Screening crystals of space group P3 that contain oxygen for a target minimum direct gap

Among 10 crystals of space group P3 that contain oxygen, the workflow seeks one with a minimum direct gap within 0.10 eV of 6.71 eV, calculating the minimum direct gap with HSE06@PBE in GPAW 26.7.0 for one candidate at a time. The structures were relaxed beforehand with PBEsol.

Candidates and their known mean atomic mass:

| candidate | mean atomic mass (u) |
|---|---|
| HfSiGe2O8 | 40.0 |
| SiGe2SnO8 | 35.0 |
| SiGePb2O8 | 53.6 |
| Si3SnO8 | 27.6 |
| HfSi3O8 | 32.6 |
| Hf3GeO8 | 61.3 |
| CsRbSn2Pb2O7 | 75.6 |
| Zr2SiGeO8 | 34.3 |
| Si3GeO8 | 23.7 |
| SiGeSn2O8 | 38.8 |

In earlier results on crystals of space group P3 that contain oxygen, mean atomic masses and minimum direct gaps mostly move in opposite directions, a higher mean atomic mass going with a smaller minimum direct gap. The search relies on this. The first candidate is SiGeSn2O8, with a minimum direct gap of 4.58 eV. The result lies below the target, so the search moves to a lower mean atomic mass. Si3GeO8, at 23.7 u, gives 6.69 eV. This crystal is the match, found after two runs.